Among 11 crystals that contain gallium, one with an effective hole mass of 0.21 mₑ, within 0.01 mₑ, was sought. Each candidate was calculated in turn with r2SCAN+D3(BJ) in VASP 6.6.1. These calculations used structures relaxed previously with PBE+D3(BJ).

Values of the minimum direct gap from earlier calculations are given below for all candidates.

```
candidate,structure,minimum direct gap (eV)
Ga3InSe3S,P3m1,1.2
GaIn3Se4,P3m1,0.7
Ga4TeSe3,P3m1,0.9
GaIn3Se2S2,P3m1,0.9
GaInSeS,R3m,1.2
Al2GaBN4,Pmm2,2.9
AlGaBN3,P6_3mc,1.9
AlGaIn2Te2Se2,Pm,0.6
Ga3InSeS3,P3m1,1.6
GaInS2,R3m,1.4
GaInSeS,P6_3mc,1.0
```

For crystals that contain gallium, a larger minimum direct gap had mostly gone with a larger effective hole mass in earlier results, and this was used to decide which candidate to try.

For AlGaBN3, the first candidate, the effective hole mass came out as 0.52 mₑ.

The result was too high. Next came GaInS2, with a smaller minimum direct gap of 1.4 eV, which gave 0.36 mₑ.

This was too high, so a crystal with a smaller minimum direct gap came next: Ga3InSe3S, whose minimum direct gap was 1.2 eV. It gave 0.30 mₑ.

The value was above the target. A smaller minimum direct gap was needed, and GaInSeS (P6_3mc), at 1.0 eV, gave 0.30 mₑ.

Being too high, the result pointed to a smaller minimum direct gap. Ga4TeSe3 (0.9 eV) was calculated next and gave 0.22 mₑ.

This was the crystal that was sought, and the search stopped after five runs.